## Adjusting the share of Al replaced by Ga to reach a set density in AlSb (zinc blende)

The aim was to find the share of Al replaced by Ga for which AlSb (zinc blende) has a density of 4.404 g/cm³, to a tolerance of 0.060 g/cm³. Calculations were carried out with PBE in VASP 6.6.1. Runs are available at 0, 25, 50, 75 and 100 % and at no other settings.

We began at 100 %, which yielded 5.291 g/cm³. An extreme setting was used for the first run, and its value exceeded the target. The remaining candidates therefore all lay to one side of it. Moving to 50 % gave 4.689 g/cm³. From a linear estimate through the last two runs, the target should be reached at roughly 26 %. At 25 %, the closest accessible setting, the value was 4.384 g/cm³. The result is within the tolerance, and no further runs were needed. In total the search took three runs.